A search was made for the pressure that brought the lattice parameter a of NbAu2 (P6/mmm) to 4.569 Å, within 0.004 Å, using calculations with LDA in SIESTA. No settings other than 0, 4, 8 and 12 GPa could be used for the runs.

At 0 GPa, the initial calculation yielded 4.595 Å.

The current value was too high, and because pressure usually shortens the lattice parameters, the search turned to the side this implied. At 4 GPa the result was 4.569 Å. As this was within the tolerance, the search stopped at that point.